The search looks among 10 sheets that contain boron for one with a band gap of 1.97 eV, within 0.08 eV. Each candidate is calculated in turn with GFN1-xTB in tblite. The mean nearest-neighbour distance of every candidate is known from earlier calculations. It is listed in the following table.

| candidate | form | mean nearest-neighbour distance (Å) |
|---|---|---|
| B4PN3 | single layer | 1.5178 |
| B3PN2 | single layer | 1.5390 |
| BN | turned 180°, B over B | 1.4452 |
| B2AsN | single layer | 1.5932 |
| B6PN5 | single layer | 1.4817 |
| B4P3N | single layer | 1.6638 |
| BAs | single layer | 1.9330 |
| B6P5N | single layer | 1.7221 |
| BP | single layer | 1.8649 |
| B3P2N | single layer | 1.5986 |

For sheets that contain boron, earlier results link a larger mean nearest-neighbour distance with a smaller band gap in most cases. The choice of the next candidate followed this rule.

The first candidate is B6PN5. Its band gap is 2.84 eV.

This lies above the target. A larger mean nearest-neighbour distance is needed. B3P2N has 1.5986 Å and gives 0.84 eV.

From the last two results, a linear estimate gives a mean nearest-neighbour distance of about 1.5326 Å. The next candidate is B3PN2, with 1.5390 Å. It gives 1.96 eV.

This crystal is the one sought. The search needed three runs in total.